Question: which of 9 crystals that contain lithium has a Debye temperature of 334.8 K, within 10.0 K? The Debye temperature is calculated for one candidate at a time with PBEsol in Quantum ESPRESSO. The table below lists the mean nearest-neighbour distance of each candidate, taken from earlier calculations.

```
candidate     structure  mean nearest-neighbour distance (Å)
Li3P              Fm-3m                               2.5521
LiSbS2             R-3m                               2.6876
LiTlC      half-Heusler                               2.3903
Na3LiBr4          Pm-3m                               2.9142
NaLiSe     half-Heusler                               2.7835
LiTaO3           P6_322                               2.0045
LiPt2       cubic Laves                               2.7439
Li2CuGe           F-43m                               2.5474
LiAu3        Cu3Au type                               2.8163
```

For crystals that contain lithium, earlier results link a larger mean nearest-neighbour distance to a lower Debye temperature in most cases. The choice of candidates follows that trend.

First up is LiTlC, at 346.4 K. Next, Li2CuGe, picked for its larger mean nearest-neighbour distance of 2.5474 Å because the last value was too high. It returns 437.8 K. Contrary to the trend, Li2CuGe moves the result away from the target. The search proceeds with mean nearest-neighbour distance as a rough guide only. With the result too high, the search moves to LiPt2, whose mean nearest-neighbour distance is 2.7439 Å, a larger value. It yields 321.4 K. Drawing a straight line through the last two points places the target near a mean nearest-neighbour distance of 2.7213 Å. LiSbS2 (2.6876 Å) is nearest among those left and gives 332.9 K. Target of 334.8 K met. This crystal is the one the search was after.